Which pressure brings the volume per atom of LiInCuS3 (Imm2) to 18.27 Å³, within 0.09 Å³, can be answered with PBE calculations in GPAW 26.7.0, and that is what was done here. The calculations can only be done at 0, 1.5, 3, 4.5 and 6 GPa, not at values in between.

A first calculation at 0 GPa comes out at 19.26 Å³.

The value so far is too high, and since pressure lowers the volume per atom, the next setting to try is 1.5 GPa, which gives 18.73 Å³.

From a straight line through the last two runs, the target should be met at around 2.8 GPa. The closest setting is 3 GPa, and it gives 18.28 Å³.

That is within the tolerance of the target, so the search stops here.

The table below lists every run from the steps above, in the order they were carried out.

```
pressure (GPa),volume per atom (Å³)
0,19.26
1.5,18.73
3,18.28
```